Calculations with PET-OMat-S, run in UPET, are used to locate the share of Zn replaced by Cd at which the formation energy of Zn2SeS (Pmn2_1) comes to −0.738 eV/atom, with a tolerance of 0.008 eV/atom. Calculations are available at 0, 25, 50, 75 and 100 % and at no other settings.

The first run, at 75 %, gives −0.644 eV/atom.

The value exceeds the target, but one run alone does not reveal which way the setting should change. A second run at 25 % gives −0.714 eV/atom.

A straight line through the last two runs reaches the target at about 8 %. The nearest available setting is 0 %, which gives −0.754 eV/atom.

The neighbouring settings 0 % and 25 % bracket the target of −0.738 eV/atom, yet neither result lies within the tolerance. The closer of the two is 0 %, with −0.754 eV/atom. A straight line between the two results reaches the target at about 10 %.